### Screening films that contain antimony by ionisation energy

Target: an ionisation energy of 4.895 eV, within 0.050 eV. Candidates: 12 films that contain antimony. Each is calculated with PBEsol in VASP 6.6.1, one at a time.

The following table gives the mean nearest-neighbour distance of every candidate. The values come from earlier calculations.

\begin{tabular}{lrrr}
\hline
candidate & crystal structure & film & mean nearest-neighbour distance (Å) \\
\hline
ZnSnSb2(110) & – & 9 Å, Sb at the surface & 2.67 \\
AlGa4Sb2As3(11-20) & R3m & 4.1 Å & 2.47 \\
GaAlSb2(100) & P-4m2 & 15.2 Å & 2.65 \\
GaInBiSb(11-20) & R3m & 9.1 Å & 2.73 \\
Al5Sb3As2(100) & I-4m2 & 8.5 Å & 2.54 \\
AlIn4Sb3As2(010) & Cm & 8.9 Å & 2.62 \\
Al2SbP(11-20) & R3m & 10.3 Å & 2.43 \\
GaIn2Sb3(010) & Imm2 & 13.5 Å & 2.72 \\
NaSb(001) & P2\_1/c & 16.4 Å & 3.03 \\
Ga2In2SbAsP2(11-20) & – & 8 Å, Sb at the surface & 2.44 \\
GaInSbN(11-20) & P3m1 & 7.8 Å & 2.13 \\
SrZn2SbAs(11-20) & P3m1 & 8.7 Å & 2.63 \\
\hline
\end{tabular}

The choice is guided by earlier results for films that contain antimony. In these, the ionisation energy is mostly lower where the mean nearest-neighbour distance is larger. The search begins with GaInBiSb(11-20). The calculated ionisation energy is 4.354 eV. This is too low. A crystal with a smaller mean nearest-neighbour distance is next: Al5Sb3As2(100), with 2.54 Å. It gives 4.918 eV. This meets the target of 4.895 eV. The search ends here.